For 10 crystals that contain magnesium, the task is to find one whose band gap equals 1.72 eV within 0.10 eV, by calculating the band gap of single candidates in VASP with PBEsol0. All structures were relaxed beforehand with r2SCAN, and these geometries were kept for the present calculations.

Known values of the mean atomic mass for all candidates are given in the following table.

| candidate | mean atomic mass (u) |
|---|---|
| MgZn2Te3 (Cm) | 89.6 |
| Mg2TeSe (P4/mmm) | 63.8 |
| NaMgF3 (Pnma) | 20.9 |
| MgGeSbAs (I2_12_12_1) | 73.4 |
| Mg4TeSe3 (Pm-3m) | 57.7 |
| Ba2MgWO6 (Fm-3m) | 57.9 |
| MgAu2GeSe4 (I-42m) | 100.8 |
| Mg5TeSe4 (I-4m2) | 56.5 |
| Li2MgGeSe4 (I-42m) | 53.3 |
| MgWPb2O6 (Fm-3m) | 71.9 |

In earlier results for crystals that contain magnesium, the mean atomic mass and the band gap mostly move in opposite directions: a higher mean atomic mass goes with a smaller band gap. This trend is used in selecting the next candidate.

1. Starting with Ba2MgWO6, a value of 4.97 eV was obtained.
2. As the last result is too high, MgZn2Te3, with a higher mean atomic mass (89.6 u), was calculated next and gave 2.72 eV.
3. To bring the value down, the search moved to a higher mean atomic mass: MgAu2GeSe4, with 100.8 u, gave 0.64 eV.

The search was ended without a match. On the basis of the results so far and the rule that guided the search, the wanted crystal is expected to have a mean atomic mass between 89.6 u and 100.8 u, but none of the untried candidates falls in that range. The closest result was obtained for MgZn2Te3, at 2.72 eV.